This entry documents a search among 10 crystals that contain oxygen for a Fermi velocity of 6.26 ×10⁵ m/s (tolerance 0.20 ×10⁵ m/s), evaluating candidates individually with WC in GPAW 26.7.0. All calculations start from structures previously relaxed with PBEsol.

For every candidate, the mean atomic mass is available in advance, as shown here.

| candidate | structure | mean atomic mass (u) |
|---|---|---|
| InHgO | P4/mmm | 110 |
| VAgSeO | Pmm2 | 63 |
| InAuO | P4/mmm | 109 |
| TiSnO | P3m1 | 61 |
| LaScCO | R3m | 53 |
| NaInO | P4/mmm | 51 |
| InHgO2 | R-3m | 87 |
| LiNiO2 | R-3m | 24 |
| CoPdSeO | R3m | 65 |
| VAuSeO | Pmm2 | 86 |

The choice of candidate is guided by earlier results for crystals that contain oxygen: where the mean atomic mass is higher, the Fermi velocity is mostly higher as well.

For InHgO2, the first crystal calculated, the Fermi velocity is 3.48 ×10⁵ m/s. Too low, so the search moves to a higher mean atomic mass. InHgO, with 110 u, gives 7.05 ×10⁵ m/s. The straight line through the two most recent results reaches the target at a mean atomic mass of about 105 u. InAuO, whose mean atomic mass of 109 u is nearest, yields 6.14 ×10⁵ m/s. As the result falls within the tolerance, this crystal is the one the search was for.